The question is which of 10 point defects in crystals that contain nitrogen has a defect formation energy of 8.825 eV, within 0.400 eV. I calculated the defect formation energy for one candidate at a time, with PBE in the unnamed plane-wave code. Each candidate's outward shift of the neighbours is known from earlier calculations, as follows:

| candidate | crystal structure | defect | mean outward shift of neighbours (Å) |
|---|---|---|---|
| ZrTi3N4 | Cmmm | N vacancy (next to 4 Ti and 2 Zr), cell of 31 atoms | 0.07 |
| V3Mn3Ga2N2 | P-4m2 | Mn-on-Ga antisite (next to 4 Mn and 8 V), cell of 40 atoms | -0.06 |
| GaInAsN | R3m | As-on-Ga antisite, cell of 28 atoms | -0.02 |
| Ti2AlN3 | C2/m | N vacancy (site 3 of 4), cell of 35 atoms | 0.06 |
| Ta2CN | P3m1 | C vacancy, cell of 35 atoms | -0.22 |
| GaIn3N4 | P-43m | In vacancy, cell of 31 atoms | 0.20 |
| HfN | I4/mmm | Hf vacancy, +0.75% biaxial strain in the (001) plane, cell of 31 atoms | 0.06 |
| Ta2Nb3N5 | P-6m2 | Nb-on-Ta antisite, cell of 40 atoms | 0.01 |
| Y2Sc3InN6 | Pm | N vacancy (site 6 of 6), cell of 35 atoms | 0.02 |
| ZnAl6SiN8 | Pm | Zn-on-N antisite (site 5 of 6), cell of 32 atoms | 0.33 |

Earlier results for point defects in crystals that contain nitrogen show that those with a larger outward shift of the neighbours mostly have a higher defect formation energy. I used that to choose among the candidates.

The search began with the N vacancy in ZrTi3N4. That gives 2.648 eV.

The value is too low. Next came the Zn-on-N antisite in ZnAl6SiN8, with a larger outward shift of the neighbours of 0.33 Å. That gives 9.442 eV.

Too high, so I picked the In vacancy in GaIn3N4, whose outward shift of the neighbours is smaller at 0.20 Å. Its result is 5.698 eV.

The short answer is that the search found nothing. In total it took three runs. Based on what we computed and on the search rule, the outward shift of the neighbours we need lies between 0.20 Å and 0.33 Å. I went through the candidates we had not tried yet. None of them has an outward shift of the neighbours in that range. The best we got was 9.442 eV, for the Zn-on-N antisite in ZnAl6SiN8.